# Matching a target minimum direct gap within a set of crystals that contain barium

Among 11 crystals that contain barium, we look for one with a minimum direct gap of 3.57 eV within 0.10 eV, calculating the minimum direct gap with HSEsol in the unnamed code for one candidate at a time. We use crystal structures that were relaxed beforehand with PBE. For all candidates, the mean atomic mass is known in advance, as the following table shows.

```
candidate,mean atomic mass (u)
Ba2TaAlO6 (P4/mmm),57.9
BaClF (P4/nmm),63.9
Ba2SrZr3O9 (Cmmm),52.0
Ba2ZnMoO6 (Fm-3m),53.2
BaSc2ZrO6 (R32),41.4
Ba2SrSn3O9 (Cmmm),57.5
Ba2HfPbO6 (P4/mmm),75.6
Ba2SrTi3O9 (Cmmm),43.3
Ba2ZrPbO6 (P4/mmm),66.9
BaZrS3 (P6_3/mmc),64.9
BaSc2SnO6 (R32),44.2
```

Earlier results for crystals that contain barium show that those with a higher mean atomic mass mostly have a smaller minimum direct gap. This guides the choice of candidates.

We calculate Ba2ZrPbO6 first and obtain 1.78 eV. The value falls short of the target, so we move to Ba2SrSn3O9, whose mean atomic mass of 57.5 u is lower. It gives 2.38 eV. Since the result is too low, the next candidate has a lower mean atomic mass. We choose Ba2SrZr3O9 (52.0 u) and obtain 4.93 eV. The last two results, joined by a straight line, point to a mean atomic mass of about 54.9 u. Among the candidates left, Ba2ZnMoO6 with 53.2 u is nearest, and its result is 3.56 eV. The result matches the target within the tolerance, which identifies this crystal as the one sought.